## Worked example: choosing from crystals of space group P3m1 by minimum direct gap

Among 8 crystals of space group P3m1, which one has a minimum direct gap equal to 1.538 eV, to within 0.030 eV? We answer this by calculating the minimum direct gap of candidates in turn, using optB88-vdW in CP2K. All geometries were taken from earlier relaxations with PBE+D3(BJ).

The mean atomic mass of each candidate is already known and is given in the table below.

```
candidate   mean atomic mass (u)
Sn2Se3S                       84
Zr2SeS3                       60
Ga2In2Se3S                    80
ZrHfSnSe6                     96
ZrSnS4                        56
ScInSe3                       79
ZrPtSe2S2                     85
Ga3InTe4                     104
```

Previous results for crystals of space group P3m1 suggest that a higher mean atomic mass generally accompanies a smaller minimum direct gap. The choice of candidate is guided by this. We begin with ZrPtSe2S2, and its minimum direct gap is found to be 0.937 eV. The target has not been reached, and so the next choice is Zr2SeS3, with a lower mean atomic mass (60 u). This gives 0.981 eV. Since the value is too low, we choose ZrSnS4, with a lower mean atomic mass of 56 u, and obtain 1.558 eV. So this is the crystal we were seeking, and no further candidates need be examined.